## Search over strain along [100] under uniaxial stress for a target effective hole mass in Mg2SiGeN4 (Pc)

Goal: find the strain along [100] under uniaxial stress at which Mg2SiGeN4 (Pc) has an effective hole mass of 1.553 mₑ within 0.006 mₑ, using LDA calculations in Quantum ESPRESSO. Runs are possible only at -2, -1, 0, +1 and +2 %.

With -2 % as the starting point, the value is 1.471 mₑ.
A first run at the outermost setting fell short, giving a value that was too low. Settings on the opposite side are all that remain. At -1 %, the result is 1.494 mₑ.
A straight line through the last two runs reaches the target at about +1.6 %. The nearest available setting, +2 %, gives 1.597 mₑ.
Drawing a straight line through the last two points puts the target near +0.7 %, so +1 % comes next and gives 1.556 mₑ.
The target of 1.553 mₑ is met within the tolerance, and the search is complete after four runs.